For HfTi2VS8 (Pmmm), the biaxial strain in the (100) plane giving an in-plane stress of -1.99 GPa within 0.30 GPa is searched for, using PBE as implemented in the unnamed plane-wave code. The settings considered here are restricted to -2, -1, +1 and +2 %.

The first run, at -2 %, yields -2.67 GPa.
It is known that more stretching needs more tensile stress. With the current value too low, the calculation was therefore repeated at -1 %, which yielded -1.30 GPa.
No setting was found that meets the target. The results for -2 % and -1 %, which are adjacent, enclose -1.99 GPa, yet both lie outside the tolerance. The nearest value, -2.67 GPa, is obtained with -2 %, and a straight line between the two results reaches the target at roughly -1.5 %.